To identify the biaxial strain in the (001) plane giving a volume per atom of 11.277 Å³ (tolerance 0.030 Å³) for TaNb2C3 (Immm), we performed PET-OMAD-S calculations in UPET 0.3.1 at several settings. Runs are available at -2, -1, 0, +1 and +2 % and at no other settings.

The initial setting of -2 % results in 10.747 Å³.

Because stretching a crystal usually gives it more volume, a result that is too low points towards -1 %. The calculation at that setting gives 10.877 Å³.

From the last two runs, a linear estimate puts the target at approximately +2.1 %. At +2 %, the closest available setting, the value is 11.262 Å³.

As this falls within the tolerance, the search stops, having taken three runs in total.

The runs discussed in this section are tabulated below in order of execution.

```
strain (%)	volume per atom (Å³)
-2	10.747
-1	10.877
2	11.262
```